## Matching a desired maximum zone-centre phonon frequency without LO shift among crystals that contain nitrogen

This search aims to find which of 10 crystals that contain nitrogen reaches a maximum zone-centre phonon frequency without LO shift of 580.00 cm⁻¹, to within 10.00 cm⁻¹. The calculations use PET-OMat-S+D3(BJ) in UPET, one crystal after another.

The table below gathers the mean nearest-neighbour distance of each candidate, taken from earlier calculations.

```
candidate   structure  mean nearest-neighbour distance (Å)
Ga6PN5          P-6m2                                 1.94
YGaN2        I4_1/amd                                 2.06
Al2Ga3InN6         Cm                                 1.93
Si3Ge3N8           C2                                 1.76
AlGa2BN4        P-42m                                 1.74
ZrTi3N4Cl4       Cmm2                                 2.16
AlGa4N5            Cm                                 1.93
YScGaN3          Imm2                                 2.20
Zr3Si3N8          P-6                                 1.83
MgSiN2            R3m                                 1.78
```

Past results for crystals that contain nitrogen suggest that a larger mean nearest-neighbour distance mostly comes with a lower maximum zone-centre phonon frequency without LO shift. The search leans on that tendency when picking candidates.

1. To start with, Ga6PN5 is calculated and gives 775.35 cm⁻¹.
2. That is too high, so the next candidate should have a larger mean nearest-neighbour distance: ZrTi3N4Cl4, with 2.16 Å. It gives 800.54 cm⁻¹.
3. The result for ZrTi3N4Cl4 does not follow the rule of thumb and ends up further from the target. Clearly the mean nearest-neighbour distance is not everything, and the search proceeds. Since the value is above the target, the search moves to a crystal with a larger mean nearest-neighbour distance, namely YScGaN3 (2.20 Å), which gives 584.83 cm⁻¹.

This is within the tolerance of the target value, so this crystal is the answer.